We look for the pressure that brings the density of Ge2Sn2TeSe3 (P4/mmm) to 6.08 g/cm³, with a tolerance of 0.01 g/cm³. The calculations use r2SCAN as implemented in GPAW. The choice is restricted to the settings 0, 0.5, 1 and 2 GPa, since runs are possible at these values only.

At 2 GPa, the starting point, the result is 6.18 g/cm³. So far the value is too high. Since pressure raises the density, the next run moves to the side that this points to, with 0.5 GPa, and gives 6.03 g/cm³.

From a linear estimate based on the last two runs, the target lies at about 1.00 GPa. Running at 1 GPa, the nearest available setting, yields 6.08 g/cm³. The result falls within the tolerance, which completes the search in three runs.